A density of 7.68 g/cm³, within 0.20 g/cm³, is sought among 16 crystals that contain oxygen. The density of each candidate is obtained separately from an LDA calculation in VASP 6.6.1. Already known for all of them, the mean atomic mass is shown in the following table.

```
candidate        mean atomic mass (u)
ScClO (P4/nmm)                   32.1
IrO2 (rutile)                    74.7
SnO2 (Pa-3)                      50.2
CaO (NiAs type)                  28.0
WO3 (ReO3 type)                  58.0
PbO2 (I-42d)                     79.7
LiNO3 (R-3c)                     13.8
SiO2 (P6_322)                    20.0
In2O3 (Ia-3)                     55.5
CuO (P4/nmm)                     39.8
KInW2O6 (Fm-3m)                  61.8
ZnWO4 (P2/c)                     52.2
SrO (P6_3/mmc)                   51.8
Mg2ZnO3 (P-3m1)                  27.0
BiBrO (P4/nmm)                  101.6
CuO (C2/c)                       39.8
```

Within crystals that contain oxygen, previous results suggest that a higher mean atomic mass usually comes with a higher density, so the mean atomic mass serves as a guide. Starting with SiO2, the calculation gives 2.15 g/cm³. As the result is too low, the search moves to a higher mean atomic mass and takes IrO2 (74.7 u), which comes out at 11.95 g/cm³. The last two results, taken on a straight line, point to a mean atomic mass of about 50.9 u, so SnO2 is chosen, whose mean atomic mass of 50.2 u is closest among those left. It gives 7.67 g/cm³. The result lies within the allowed deviation from the target, and this crystal ends the search.